Exercise: at which pressure does the lattice parameter c of TaS2 (R-3m) reach 17.1628 Å, within 0.0400 Å? We answer this with calculations using vdW-DF-cx in SIESTA. Only the following settings can be computed: 0, 2, 4 and 6 GPa.

The first run is at 2 GPa. It gives 17.4344 Å. The value so far is too high. We know that pressure usually shortens the lattice parameters. So the next setting is 6 GPa, on the side this points to. It gives 17.0075 Å. A straight line through the last two runs reaches the target at about 4.5 GPa. The nearest setting available is 4 GPa. It gives 17.1895 Å. This is within the tolerance, so the search ends.